## Locating a crystal with a given minimum optical phonon frequency among crystals of three elements

A minimum optical phonon frequency of 112.7 cm⁻¹ is wanted, within 7.0 cm⁻¹. The candidates are 13 crystals of three elements. Each is calculated in turn, with r2SCAN in GPAW.

For each candidate, volume per atom has already been calculated. The results are given in the table.

| candidate | structure | volume per atom (Å³) |
|---|---|---|
| CaPd2P2 | I4/mmm | 16.8 |
| LiTaSe2 | P6_3/mmc | 18.1 |
| LiGaPd2 | Heusler | 13.6 |
| Al2CuPt | P4/mmm | 13.8 |
| MgAuSb | half-Heusler | 22.7 |
| MnAlCu2 | Heusler | 13.0 |
| In3Sb2As | I-4m2 | 32.7 |
| Fe2CoPb | F-43m | 14.3 |
| HgCdSe2 | P-4m2 | 29.3 |
| LiAgTe | half-Heusler | 22.9 |
| GaBP2 | P3m1 | 16.0 |
| VFeSb | half-Heusler | 15.9 |
| LiAlGe | half-Heusler | 17.9 |

For crystals of three elements, earlier results indicate that a larger volume per atom mostly goes with a lower minimum optical phonon frequency. The candidates are chosen with this in mind. The first choice is VFeSb, with a result of 222.9 cm⁻¹. The value is too high. The next candidate, LiAgTe, has a larger volume per atom (22.9 Å³). For it, 113.0 cm⁻¹ is obtained. This is the crystal that was looked for, and the search ends.